The aim here is to find the strain along [001] under uniaxial stress at which the density of Mo2SbS2 (P2_1/m) reaches 6.56 g/cm³, to within 0.01 g/cm³. This was done with calculations using PBE in VASP. For this part of the report, the only settings that could be modelled were -3, -2, -1 and 0 %.

A first run was made at −1 %, and the result is 6.53 g/cm³. It is known that stretching a crystal usually lowers its density. As the result up to this point was too low, this pointed towards −2 %, which gave 6.56 g/cm³. This lies close enough to the target of 6.56 g/cm³, and the search was therefore stopped after two runs.